Which of these 12 crystals that contain boron has a mean nearest-neighbour distance of 1.6224 Å, within 0.0300 Å? We find out by running PBEsol in Quantum ESPRESSO 7.5 on one candidate at a time. For each candidate, the mean atomic mass is already known. Here it is:

```
candidate         mean atomic mass (u)
AlB2N3 (P3m1)                     15.1
GaBSbP (Pmm2)                     58.3
ScBSb2 (P3m1)                     74.8
Sc2AlB5N8 (Cm)                    17.7
B5Sb2AsP2 (R3m)                   43.4
LaB2BrO4 (P-1)                    38.1
HfNbB4 (Pmmm)                     52.4
GaBAsN (R3m)                      42.4
Al2B2PN3 (Amm2)                   18.6
Zr6SiSnB (P-62c)                  78.3
AlMoB (Cmcm)                      44.6
AlBSb2 (R3m)                      70.3
```

If we look at earlier results for crystals that contain boron, a higher mean atomic mass mostly comes with a larger mean nearest-neighbour distance. We choose the next candidate with that in mind.

The first candidate is GaBAsN, which gives 1.7930 Å. The result is above the target, so we go for a lower mean atomic mass. With Al2B2PN3, at 18.6 u, we get 1.7700 Å. That lands too high. We choose AlB2N3, which has a lower mean atomic mass of 15.1 u, and get 1.6113 Å. So this is the crystal we are looking for, and we stop after three runs.